Using optB88-vdW in CP2K, we calculate the effective electron mass of one candidate at a time, looking among 9 single layers for one that gives 0.111 mₑ within 0.020 mₑ. The structures used here were relaxed beforehand with PBE+D3(BJ), another method.

The following table collects the minimum direct gap of each candidate from earlier calculations.

```
candidate	minimum direct gap (eV)
ZrHf3N4Cl4	2.470
PtS2	1.936
BiSbTe2Se	1.214
WMoTeSe3	1.373
GaInTeSe	1.242
CdMoTeO6	3.319
HfSn2Se6	0.865
In3Se2S	1.715
Bi2Sb2Te4SeS	1.079
```

For single layers, earlier results suggest that a larger minimum direct gap usually goes with a larger effective electron mass. This helps us decide which candidate to try.

1. First up is ZrHf3N4Cl4, for which we obtain 0.621 mₑ.
2. Too high. The next candidate should have a smaller minimum direct gap, so we take GaInTeSe, at 1.242 eV, and get 0.187 mₑ.
3. If the minimum direct gap and the result were linked by a straight line, the target would sit at about 1.027 eV. We choose Bi2Sb2Te4SeS, whose minimum direct gap of 1.079 eV is closest, and get 0.111 mₑ.

This lies within the tolerance, so the search ends with this crystal.